Which of 12 crystals of space group R3m that contain phosphorus has a band gap of 0.9 eV, within 0.1 eV? We calculate the band gap candidate by candidate with PBE+D3 in CP2K. A relaxation with PBE precedes these calculations and fixes the structures.

We start from the mean atomic mass, which is known for all candidates:

```
candidate    mean atomic mass (u)
Al4AsP3                        34
GaInSbP                        84
ZnSiAsP                        50
Ga4SbAsP2                      67
Ga2In2AsP3                     67
Al2Ga3As3P2                    55
Al5As4P                        47
Mg2PBr                         40
Ga2AsP                         61
Li2ZnCdP2                      42
Al3Ga2As2P3                    46
CdSnSbP                        96
```

Among crystals of space group R3m that contain phosphorus, a higher mean atomic mass has mostly gone together with a smaller band gap in earlier results, and the search makes use of this. For Al5As4P, the first candidate, we obtain a band gap of 1.6 eV. Too high. Next comes Ga4SbAsP2, with a higher mean atomic mass of 67 u. We obtain 0.0 eV. A straight line through the two latest results points to a mean atomic mass near 56 u. Of the candidates left, Al2Ga3As3P2 (55 u) fits best. It gives 0.9 eV. This crystal matches the target of 0.9 eV, and the search stops after three runs.